**Searching among crystals of four elements for a given volume per atom**

The target is a volume per atom of 11.649 Å³, within 0.500 Å³, among 11 crystals of four elements. Each candidate is calculated separately with LDA in Quantum ESPRESSO. The table lists the known mean atomic mass of every candidate.

| candidate | mean atomic mass (u) |
|---|---|
| ZnAlGaSe4 (I-4) | 68.3 |
| Na4TaNb3O12 (Im-3m) | 37.2 |
| TiMnIrGe (F-43m) | 91.9 |
| ZrMnIrGe (F-43m) | 102.8 |
| GaB2PN2 (P3m1) | 25.1 |
| ZnCd2HgS4 (P-4m2) | 77.4 |
| Hf2TiNb3N6 (P3m1) | 64.0 |
| Zn2BeTeSe2 (P3m1) | 70.9 |
| HfNbCN (R3m) | 74.4 |
| CaHfO2F2 (R3m) | 48.1 |
| Ga6SbAs3N2 (P3m1) | 66.1 |

For crystals of four elements, earlier results link a higher mean atomic mass to a larger volume per atom in most cases, which guides the choice of candidate. The search starts with ZnCd2HgS4: 22.674 Å³. The value is too high, so GaB2PN2 is tried next for its lower mean atomic mass of 25.1 u. It gives 9.438 Å³. By a straight line through the last two points, the target lies at a mean atomic mass near 33.8 u. The closest candidate left, Na4TaNb3O12 at 37.2 u, yields 12.019 Å³. Being close enough to 11.649 Å³, this crystal ends the search.